To identify which of 8 crystals of three elements had an effective electron mass of 0.789 mₑ within 0.030 mₑ, the candidates were calculated individually with WC in SIESTA. These calculations were performed on structures relaxed in advance with HSE06.

Earlier calculations had already provided the band gap for each candidate, as shown below.

```
candidate  structure  band gap (eV)
GaAgO2          R-3m          0.633
CdSiP2         I-42d          1.279
ZnSnO3           R3c          1.358
LiTaO3           R3c          3.735
NaTaO3           R3c          2.719
VTlF8           Amm2          1.607
Ba3Lu2O6      I4/mmm          2.400
BaTiO3          Amm2          2.325
```

Earlier results for crystals of three elements showed that those with a larger band gap mostly had a larger effective electron mass, and this guided the choice of candidates.

1. For CdSiP2, the first candidate, the calculated effective electron mass was 0.337 mₑ.
2. As the value fell short of the target, the next candidate was Ba3Lu2O6, whose band gap was larger at 2.400 eV. The result was 1.088 mₑ.
3. By a linear estimate from the two latest results, the target corresponds to a band gap of about 1.954 eV. The closest remaining candidate, VTlF8 at 1.607 eV, yielded 0.485 mₑ.
4. A straight line through the last two results put the target at a band gap of about 2.007 eV. Of the candidates left, BaTiO3 came nearest, at 2.325 eV, and it gave 0.783 mₑ.

This crystal satisfied the requirement of 0.789 mₑ, and the search closed after four runs.